Searching crystals that contain indium for a target minimum optical phonon frequency

We search 12 crystals that contain indium for a minimum optical phonon frequency of 41.6 cm⁻¹, within 2.0 cm⁻¹, calculating one candidate at a time with PET-OMAD-S in UPET 0.3.1.

The table below collects the bulk modulus of each candidate, as earlier calculations give it.

```
candidate	structure	bulk modulus (GPa)
Y4InPd4Bi	P4/m	85.51
Ga3InB2P6	P3m1	91.48
In3SbPN	P3m1	62.65
AlIn2Sb3	Imm2	45.43
YGa4InN6	Cm	151.82
In2B2SbAs2P	C2	83.64
GaInS2	Pmn2_1	31.94
Ga2In2AsN3	R3m	111.68
InTlS2	R-3m	52.66
AlIn4BP6	P3m1	72.79
ScInNi2	Heusler	127.98
Ga2In4AsP5	Pm	66.21
```

Among crystals that contain indium, a higher bulk modulus mostly goes with a higher minimum optical phonon frequency, judging by earlier results. That guides our choice here.

1. Our first calculation, for Ga2In2AsN3, gives a minimum optical phonon frequency of 47.7 cm⁻¹.
2. That lands too high. We choose Ga3InB2P6, which has a lower bulk modulus of 91.48 GPa, and get 41.6 cm⁻¹.

Here we find it: this is the crystal we are after.